Among 12 crystals of space group Cm, a crystal with a minimum direct gap of 1.62 eV ± 0.07 eV is sought. Candidates are calculated one by one with r2SCAN+D3(BJ) in VASP. All structures had been relaxed with PBE+D3(BJ) before these calculations. The following table gives the mean atomic mass, known beforehand, for every candidate.

| candidate | mean atomic mass (u) |
|---|---|
| Ge2AsP | 62.8 |
| ZnSnO2 | 54.0 |
| Bi2Sb2Te3S3 | 114.0 |
| AlSb2AsP2 | 67.9 |
| AlB3P2N2 | 18.7 |
| BiSbBr | 136.9 |
| GaInSeS | 73.9 |
| BiSbI | 152.5 |
| Bi4Te3S3 | 131.5 |
| Sb6Te6Se2S | 112.4 |
| AlInS3 | 47.6 |
| Sb4Te3S3 | 96.6 |

Trend for crystals of space group Cm from earlier results: higher mean atomic mass, mostly smaller minimum direct gap. The search follows this trend.

The search begins with AlSb2AsP2, for which the calculated minimum direct gap is 0.62 eV. Below target, so the next choice is AlB3P2N2, with a lower mean atomic mass of 18.7 u. It yields 2.16 eV. The straight line through the two latest results reaches the target near a mean atomic mass of 36.0 u. The nearest candidate left is AlInS3, at 47.6 u, which gives 2.24 eV. With AlInS3 the result moved away from the target. The dependence on mean atomic mass is only approximate, and further candidates are tried. Since the result exceeds the target, the search turns to Ge2AsP, whose mean atomic mass is higher, at 62.8 u. Its result is 0.56 eV. A straight line through the last two results puts the target at a mean atomic mass of about 53.2 u. Of the remaining candidates, ZnSnO2 comes nearest (54.0 u). It gives 1.66 eV. This meets the target within the tolerance, and the search among the crystals ends here.